# Finding the biaxial strain in the (001) plane that gives SiGeSn (C2/m) the wanted mean nearest-neighbour distance

The question here is at which biaxial strain in the (001) plane the mean nearest-neighbour distance of SiGeSn (C2/m) reaches 2.4821 Å, within 0.0007 Å. I answer it with calculations using SevenNet-l3i5 in SevenNet. Runs are possible only at the following settings: -0.5, 0, +0.5 and +1 %.

The first run, at +0.5 %, gives 2.4773 Å.
So far the result is too low. It is known that stretching a crystal usually moves its atoms apart. That points to +1 % as the next setting, and it gives 2.4821 Å.
The result is within the tolerance, so no further runs are needed. The search took two runs in total.